The question here is which of 10 hafnium vacancies has a defect formation energy of 16.1 eV, within 0.4 eV. The defect formation energy is calculated for one candidate at a time with SevenNet-l3i5+D3(BJ) in SevenNet. Listed in the following table is the maximum shift of a host atom of each candidate, as obtained in earlier calculations.

| candidate | crystal structure | defect | max. shift of a host atom (Å) |
|---|---|---|---|
| HfSeS | – | Hf vacancy, sheet, cell of 35 atoms | 0.11 |
| HfSe2 | CdI2 type | Hf vacancy, +1.5% biaxial strain in the (0001) plane, cell of 26 atoms | 1.08 |
| HfSiO4 | I4_1/amd | Hf vacancy, cell of 35 atoms | 0.19 |
| Zr2Hf2Se7S | Pm | Hf vacancy (next to 1 S and 5 Se), cell of 23 atoms | 0.95 |
| LaHf2AgO6 | Pmn2_1 | Hf vacancy, cell of 39 atoms | 0.90 |
| ZrHf2TiO8 | Pm | Hf vacancy (site 1 of 2), cell of 23 atoms | 0.46 |
| HfO2 | I4_1/amd | Hf vacancy, cell of 29 atoms | 0.29 |
| Hf2Se3S | P3m1 | Hf vacancy (next to 3 S and 3 Se), cell of 23 atoms | 1.18 |
| ZrHfO4 | P-4m2 | Hf vacancy, cell of 23 atoms | 0.22 |
| Hf3TiSe8 | P2/m | Hf vacancy (site 3 of 3), cell of 23 atoms | 0.22 |

As earlier results for hafnium vacancies show, those with a larger maximum shift of a host atom tend to have a lower defect formation energy, which serves as a guide in choosing candidates.

A first calculation for the Hf vacancy in Hf2Se3S yields 6.6 eV. With the value too low, the Hf vacancy in ZrHf2TiO8 follows, having a smaller maximum shift of a host atom of 0.46 Å. It gives 16.3 eV. The tolerance is satisfied, which identifies this crystal as the one the search was looking for.